Task: determine the biaxial strain in the (0001) plane for which the volume per atom of Hf3SnSe8 (P-3m1) equals 24.581 Å³ to within 0.040 Å³, using PBE+D3(BJ) calculations in the unnamed plane-wave code. We may carry out runs at -0.8, 0, +0.8 and +1.6 % and at no intermediate or additional settings.

Starting at 0 %, the calculation gives 24.839 Å³. The value so far is too high. Since stretching a crystal usually gives it more volume, the next setting to try is -0.8 %, which gives 24.595 Å³. This is within the tolerance of the target, so the search ends here.